The search concerned Ca3SiO (Imma): at which share of O replaced by S would its distance to the site's neighbours be 2.562 Å, within 0.003 Å? It was carried out with PBEsol in the unnamed code. Calculations could be performed at 0, 8.33, 12.5 and 25 %, and at these settings alone.

At 0 %, the first calculation yielded 2.337 Å. A value that was too low came from the first run, which had used the outermost setting. This left settings on a single side, and the run with 12.5 % that came next gave 2.564 Å. With this value inside the tolerance, the search was complete after two runs. Between the runs, a value of exactly 2.562 Å was estimated to lie at about 12.39 %.